We seek the biaxial strain in the (110) plane for which the mean nearest-neighbour distance of Zn4Si3GeN8 (P-4) equals 1.8094 Å within 0.0008 Å. The calculations are done with LDA using VASP. The set of possible settings was limited to -0.8, 0, +0.8 and +1.6 %.

The first run, at 0 %, gives 1.8170 Å.

The result so far is too high. It is known that stretching a crystal usually moves its atoms apart. The next run therefore uses -0.8 %. It gives 1.8097 Å. This value meets the target of 1.8094 Å within the tolerance. The search is complete.